# A target effective electron mass among crystals that contain potassium

Which of 8 crystals that contain potassium has an effective electron mass of 0.48 mₑ, within 0.01 mₑ? We compute the effective electron mass one candidate at a time with LDA in FLEUR MaX-R8.1. Structures were relaxed beforehand with PBEsol.

Below are the band gaps of the candidates, as found in earlier calculations.

| candidate | band gap (eV) |
|---|---|
| K4Cl3F (Pm-3m) | 4.7 |
| K4ClF3 (Pm-3m) | 5.3 |
| K3BaSe2I (P4/mmm) | 0.8 |
| KLiTe (P4/nmm) | 2.3 |
| Rb2KF3 (C2/c) | 5.5 |
| K3BaSe2Cl (P4/mmm) | 0.9 |
| KNaMg2As2 (P4mm) | 0.9 |
| KTlO (C2/m) | 1.1 |

Earlier results show that, for crystals that contain potassium, the effective electron mass is mostly larger when the band gap is larger. This guides which candidate comes next.

We start with K3BaSe2Cl, which gives 0.33 mₑ. Since the value is too low, we pick KLiTe with its larger band gap (2.3 eV) and obtain 0.23 mₑ. With KLiTe, the value went the wrong way, which shows that the band gap is not the only factor. We go on. Since the value is too low, we pick Rb2KF3 with its larger band gap (5.5 eV) and obtain 0.48 mₑ. This lies close enough to the target of 0.48 mₑ, which makes this crystal the answer.